Control of the mean nearest-neighbour distance of Si4GeSn (Cm) through the strain along [100] under uniaxial stress

At which strain along [100] under uniaxial stress does the mean nearest-neighbour distance of Si4GeSn (Cm) come to 2.433 Å, within 0.001 Å? We answered this with GFN1-xTB calculations in tblite. Only 0, +0.8, +1.6 and +2.4 % are available as settings for the runs.

Starting at +2.4 %, we obtain 2.446 Å. It is known that stretching a crystal usually moves its atoms apart. The result so far was too high, so the next setting was +1.6 %. This gave 2.442 Å. The linear estimate is -0.20 %. The nearest setting we can use is 0 %. It gives 2.433 Å. The target was 2.433 Å, and this result is within the tolerance. The search ended after three runs.